Pressure as a means of setting the band gap of AlB7N8 (P-6m2)

This section determines the pressure at which AlB7N8 (P-6m2) attains a band gap of 1.962 eV, within 0.020 eV, using LDA calculations carried out in GPAW 26.7.0. Before these calculations, all structures were relaxed with r2SCAN+D3(BJ). Calculations are available at 0, 1, 2 and 3 GPa and at no other settings.

The first run, at 0 GPa, gives 2.297 eV.

The first run was placed at one end of the range of settings, and its result came out too high. Only settings on one side are left to try, so the search moves to 1 GPa, which gives 2.146 eV.

Fitting a straight line to the last two runs gives an estimate of about 2.2 GPa for the target. With 2 GPa as the nearest available setting, the result is 2.021 eV.

That step was in the right direction, though too short. Going on to 3 GPa gives 1.922 eV.

No available setting meets the target of 1.962 eV within the tolerance. It lies between the results for 2 GPa and 3 GPa, which are neighbours, and the nearer one is 3 GPa, giving 1.922 eV. Joining the two results by a straight line gives about 2.6 GPa.

Gathered here, in the order of their execution, are all the runs described in this section.

| pressure (GPa) | band gap (eV) |
|---|---|
| 0 | 2.297 |
| 1 | 2.146 |
| 2 | 2.021 |
| 3 | 1.922 |